One candidate at a time, the bulk modulus of 16 crystals that contain manganese is calculated with MEAM in LAMMPS until one comes to 178.2 GPa within 1.0 GPa.

The volume per atom of each candidate, from earlier calculations, is listed below.

| candidate | volume per atom (Å³) |
|---|---|
| MnFe3Ni12 (P4/mmm) | 11.2 |
| Mn3Fe5 (Im-3m) | 11.9 |
| MnFe4Co6Ni5 (Fmmm) | 11.3 |
| MnFe2Co2Ni7 (Amm2) | 11.3 |
| Mn2Co3Ni3 (P-4m2) | 11.3 |
| MnFe2Ni3 (P4/mmm) | 11.6 |
| MnCo7 (P4/mmm) | 11.1 |
| MnFeCoNi5 (P4/mmm) | 11.3 |
| MnFe2Ni9 (P4/mmm) | 11.3 |
| MnFe2Co8Ni (Cmm2) | 11.3 |
| Mn2Fe4CoNi (Pmmm) | 11.7 |
| MnFeNi6 (Cmmm) | 11.3 |
| MnFe2Co2Ni7 (P2/m) | 11.3 |
| MnFe2Ni5 (Cmmm) | 11.4 |
| MnFeCo3Ni3 (R-3m) | 11.2 |
| MnFeNi2 (Pmmm) | 11.6 |

For crystals that contain manganese, earlier data link a larger volume per atom to a lower bulk modulus in most cases, and this steers the selection. The first candidate is MnFe3Ni12, with a bulk modulus of 182.9 GPa. Above target. Next is MnFe2Co2Ni7 (Amm2), whose volume per atom is larger, at 11.3 Å³. It returns 190.5 GPa. The result for MnFe2Co2Ni7 (Amm2) moved away from the target, against the rule of thumb, so the volume per atom is not all that counts. The search continues. As the value is above the target, MnFe2Ni3 is chosen next for its larger volume per atom of 11.6 Å³. It yields 172.8 GPa. The last result is too low, so a crystal with a smaller volume per atom comes next: MnFe2Ni5, at 11.4 Å³. It gives 178.2 GPa. This crystal is the one sought, and the search ends.